The question is which biaxial strain in the (001) plane brings the volume per atom of HfCo2Si2 (I4/mmm) to 12.553 Å³, within 0.040 Å³. Calculations with PBEsol in VASP answer it. The available settings are -2.4, -1.2, 0, +1.2 and +2.4 %. No others can be run.

First setting: -1.2 %. Result: 12.764 Å³.

The value so far is too high. It is known that stretching a crystal usually gives it more volume. This points to -2.4 %. The run there gave 12.571 Å³. The value falls inside the tolerance. The search took two runs in all.